A target effective electron mass among crystals that contain indium

The goal is to find, among 9 crystals that contain indium, a crystal whose effective electron mass is 0.094 mₑ to within 0.020 mₑ. The effective electron mass was computed with revTPSS in VASP 6.6.1, candidate by candidate. For the geometries, I used structures that had already been relaxed with PBEsol, a different method.

Earlier calculations give the following minimum direct gap for the candidates:

```
candidate,structure,minimum direct gap (eV)
Al3In2AsP4,R3m,1.83
Sc3AlIn2N6,P3m1,1.28
Al2InAsP2,P3m1,1.33
AlIn2AsP2,P3m1,0.83
LaInTeSe,R3m,1.41
Sc3InN4,C2/m,0.99
Li3InH8N4,I-4,1.36
ScInO3,R3c,2.93
AlGa3In2N6,Cm,0.94
```

The earlier results for crystals that contain indium point to a trend: a larger minimum direct gap mostly goes along with a larger effective electron mass. That's what guides the choice here. Starting with Al2InAsP2, the calculated effective electron mass is 0.334 mₑ. That's above the target. Next is AlGa3In2N6, whose minimum direct gap is smaller at 0.94 eV, and it gives 0.115 mₑ. Going by a straight line through the last two results, the target sits at roughly 0.90 eV in minimum direct gap. Next is AlIn2AsP2 (0.83 eV), the closest match left, at 0.082 mₑ. This crystal fits 0.094 mₑ, which means the search is over after three runs.